Controlling the electron affinity of SiC (wurtzite) with the thickness of a hydrogen-capped film with (11-20) faces

The task is to find the thickness of a hydrogen-capped film with (11-20) faces that gives SiC (wurtzite) an electron affinity of 2.259 eV within 0.020 eV. Each run is a PBEsol calculation in GPAW. Calculations can only be done at 6.2, 7.7, 9.2 and 10.8 Å.

At 9.2 Å, the first calculation gives 2.391 eV. That is too high, and one run does not show which way to go, so the second run is at 6.2 Å. It gives 2.027 eV.

The results at 6.2 Å and 9.2 Å fall on either side of the target, so 7.7 Å was chosen between them. It gives 2.257 eV. With 2.257 eV at 7.7 Å, the target of 2.259 eV is met. The search took three runs.